### Screening crystals of the NiAs type by mean nearest-neighbour distance

The task is to find, among 10 crystals of the NiAs type, the one with a mean nearest-neighbour distance of 1.787 Å within 0.030 Å. Calculations with GFN1-xTB in tblite treat the candidates one by one.

Below, the table shows the mean atomic mass of each candidate, available beforehand.

| candidate | mean atomic mass (u) |
|---|---|
| TiN | 30.9 |
| GaAs | 72.3 |
| BeSe | 44.0 |
| InP | 72.9 |
| VN | 32.5 |
| BN | 12.4 |
| BeTe | 68.3 |
| VC | 31.5 |
| GeC | 42.3 |
| SiGe | 50.4 |

For crystals of the NiAs type, earlier results link a higher mean atomic mass to a larger mean nearest-neighbour distance in most cases. The choice of the next candidate follows this trend.

The search starts with VN, whose mean nearest-neighbour distance comes out at 2.016 Å.

Since the value lies above the target, the search picks BN, whose mean atomic mass of 12.4 u is lower. It gives 1.780 Å.

This matches the target of 1.787 Å, and the search ends after two runs.